The question here is what pressure brings the volume per atom of Al4SnC2 (R3m) to 14.04 Å³, to within 0.06 Å³. Calculations with PBE+D3(BJ) in VASP 6.6.1 answer it. For this check, the available settings are 0, 2, 4 and 8 GPa, so the answer has to come from one of those.

Starting point 0 GPa, result 15.16 Å³. Pressure lowers the volume per atom. Given that the value is too high, 4 GPa is the sensible next setting, and it gives 14.55 Å³. The last two runs, joined by a straight line, hit the target at roughly 7.3 GPa. 8 GPa is the nearest setting I can use, and it gives 14.05 Å³. That is within the tolerance, so the search stops here.